The aim here is to find the share of N replaced by As at which GaIn3N4 (Pm) has a density of 5.437 g/cm³, to within 0.060 g/cm³. The runs were done with PBEsol in SIESTA. Bear in mind that we can only look at 0, 25, 50, 87.5 and 100 %, since those are the settings for which runs can be done here.

The first run, at 25 %, gives 6.385 g/cm³. That is too high, and one run alone does not show which way to move, so a second run was made at 87.5 %. It gives 5.618 g/cm³. That moved toward the target without reaching it. Going further, to 100 %, gives 5.467 g/cm³. At 100 % the result is 5.467 g/cm³, close enough to 5.437 g/cm³. The search took three runs.